### Required biaxial strain in the (100) plane for a target density in RhRu2 (Cmcm)

This memo tracks a search on RhRu2 (Cmcm). The biaxial strain in the (100) plane is varied until the density is 13.12 g/cm³ within 0.02 g/cm³. All runs use PET-OMAD-S in UPET 0.3.1. Results can be obtained only for -3, -2, -1 and 0 %.

Run 1 at -2 % gives 12.98 g/cm³. The last result was too low. The next step follows because stretching a crystal usually lowers its density. It is -3 %, which gives 13.13 g/cm³. This is within the tolerance. The search ends after two runs. Interpolated estimate for exactly 13.12 g/cm³: about -2.93 %.